Calculations with PBE in CP2K 2026.2 were used to determine the biaxial strain in the (001) plane at which the mean nearest-neighbour distance of Hf2SiSnO8 (I-4m2) reaches 1.849 Å, within 0.001 Å. No settings other than 0, +1, +2 and +3 % were considered in the calculations.

At +3 %, the first run yields 1.864 Å.

The next run used +1 %, which gave 1.856 Å. This setting was chosen on the side indicated by physics, since stretching a crystal usually moves its atoms apart and the preceding value was too high.

A linear estimate through the last two results gives about -0.8 %. The closest available setting, 0 %, is used next and yields 1.849 Å.

This value lies within the tolerance, so the search was concluded after three runs.